For NaLaTi2O6 (P4/mmm) we are looking for the pressure that gives a volume per atom of 11.02 Å³, with a tolerance of 0.03 Å³. The calculations use PBEsol in Quantum ESPRESSO. The settings we can run are 0, 2.5, 5, 7.5 and 10 GPa, and those are the only ones available to us.

We begin at 0 GPa, which gives 11.56 Å³. The result is too high. It helps to recall that pressure lowers the volume per atom. Following that, we try 5 GPa, which gives 11.28 Å³. Putting a straight line through the last two results puts the target at roughly 9.6 GPa. The closest setting is 10 GPa, and there we get 11.03 Å³. Close enough, so no further runs are needed.